**In search of the right share of Ni replaced by Al: the Young's modulus of Ni (fcc)**

At which share of Ni replaced by Al does the Young's modulus of Ni (fcc) reach 232.67 GPa, within 4.00 GPa? Calculations with PBE in VASP are used to answer this question. Calculations are available only at the following settings: 0, 25, 75 and 100 %.

Starting at 0 % gives a value of 242.90 GPa. With the extreme setting of the first run giving too high a result, every remaining candidate lay on a single side of it. Of these, 75 % was tried next, and the calculation returned 98.20 GPa. As the target lies between the outcomes at 0 % and 75 %, the following calculation is placed at 25 %, and it returns 222.16 GPa. Between the neighbouring settings 0 % and 25 %, the results straddle 232.67 GPa, and neither is close enough to count as a success. Of the two, 0 % comes nearer, giving 242.90 GPa. A linear estimate places the target at roughly 12 %.